The question addressed is which of 15 films with (11-20) faces reaches a surface energy of 0.61 J/m², within 0.02 J/m². The surface energy is obtained candidate by candidate from PET-MAD-S 1.6+D3(BJ) calculations in UPET 0.3.1.

Earlier calculations provide the mean nearest-neighbour distance for every candidate, as given in the following table.

| candidate | crystal structure | film | mean nearest-neighbour distance (Å) |
|---|---|---|---|
| AlIn4Sb2P3(11-20) | R3m | 4.3 Å | 2.50 |
| AlGa2InSb4(11-20) | P3m1 | 4.4 Å | 2.63 |
| Zn2TeSe(11-20) | P3m1 | 6.2 Å | 2.45 |
| CdZnS2(11-20) | P3m1 | 3.9 Å | 2.30 |
| ZnInAsSe(11-20) | R3m | 16.7 Å | 2.47 |
| Al5SbAs3P(11-20) | R3m | 4.1 Å | 2.39 |
| Ga3SbAsP(11-20) | P3m1 | 8.2 Å | 2.42 |
| ScInPN(11-20) | R3m | 3.8 Å | 2.13 |
| Ag2IBr(11-20) | R3m | 8.9 Å | 2.70 |
| InAlSb2(11-20) | R3m | 4.5 Å | 2.66 |
| GaInSbAs(11-20) | R3m | 4.4 Å | 2.51 |
| AlInP2(11-20) | R3m | 8.1 Å | 2.38 |
| ZnCd2Te3(11-20) | P3m1 | 9.1 Å | 2.69 |
| NaSnN(11-20) | P6_3mc | 6.6 Å | 2.14 |
| BaCaF4(11-20) | R-3m | 10.3 Å | 2.36 |

Since earlier results for films with (11-20) faces show a lower surface energy mostly where the mean nearest-neighbour distance is larger, the candidates are chosen with this in view.

The first calculation, for AlInP2(11-20), gives 0.94 J/m². This is too high, so a crystal with a larger mean nearest-neighbour distance is taken next. The choice is InAlSb2(11-20), with a mean nearest-neighbour distance of 2.66 Å, and it gives 0.56 J/m². A linear estimate from the last two results places the target near a mean nearest-neighbour distance of 2.62 Å. The nearest remaining candidate is AlGa2InSb4(11-20), with 2.63 Å, which yields 0.55 J/m². For AlGa2InSb4(11-20) the result departs from the target rather than approaching it. The mean nearest-neighbour distance therefore cannot be the sole guide, and further candidates are examined. Since the result is too low, the search moves to a smaller mean nearest-neighbour distance. The candidate GaInSbAs(11-20), whose mean nearest-neighbour distance is 2.51 Å, gives 0.58 J/m². According to a linear estimate based on the last two results, the target corresponds to a mean nearest-neighbour distance of about 2.39 Å. Al5SbAs3P(11-20), at 2.39 Å, is the closest candidate remaining and gives 0.75 J/m². The last two results, joined by a straight line, point to a mean nearest-neighbour distance of about 2.49 Å. Calculation for the nearest remaining candidate, AlIn4Sb2P3(11-20) with 2.50 Å, returns 0.60 J/m². It is thus the crystal that was sought, and the search ends here.